This search concerned the pressure needed for InN (wurtzite) to reach a density of 6.980 g/cm³, within 0.010 g/cm³. The density was calculated with r2SCAN, using VASP. The calculations were restricted to the settings 0, 1.5, 3 and 6 GPa, and no other values were accessible.

The first value obtained, at 1.5 GPa, was 6.912 g/cm³. At this stage the result was too low. It is known that pressure raises the density, so the search moved to 6 GPa. There the value was 7.114 g/cm³. A straight line through the last two runs reached the target at about 3.0 GPa. The nearest available setting was 3 GPa, which gave 6.982 g/cm³. This was within the tolerance, and the search ended there.